# Matching a set net spin moment per atom outside the frozen 4f shells within crystals of three elements

Question: which of 10 crystals of three elements has a net spin moment per atom outside the frozen 4f shells of 0.374 μB, within 0.040 μB? We calculate the net spin moment per atom outside the frozen 4f shells with PBE in VASP, one candidate at a time.

For every candidate, the volume per atom is available from earlier calculations. They are listed below.

| candidate | structure | volume per atom (Å³) |
|---|---|---|
| Tb3Ni3Bi4 | I-43d | 22.9 |
| Tb5Fe19B6 | P6/mmm | 12.6 |
| Dy8MnGa3 | P6_3mc | 25.2 |
| Tm3Co3Bi4 | I-43d | 22.5 |
| Dy4CdFe | F-43m | 25.2 |
| Sm2Ga2Co5 | R-3m | 15.4 |
| NdCoAs | Pnma | 18.9 |
| Pr4MgCo | F-43m | 29.1 |
| NdCo8As2 | C2/m | 13.4 |
| Er5Fe2Pb | I4/mcm | 24.8 |

In earlier results for crystals of three elements, volume per atom and net spin moment per atom outside the frozen 4f shells mostly move in opposite directions: a larger volume per atom, a smaller net spin moment per atom outside the frozen 4f shells. That tells us where to look. First candidate: Dy4CdFe. Its net spin moment per atom outside the frozen 4f shells comes out at 0.029 μB. Too low, so we go to a smaller volume per atom: NdCoAs (18.9 Å³), which gives 0.268 μB. Join the last two results with a straight line and the target falls at a volume per atom near 16.1 Å³. We take Sm2Ga2Co5, with 15.4 Å³, and get 0.359 μB. That fits, so the search stops with this crystal after three runs.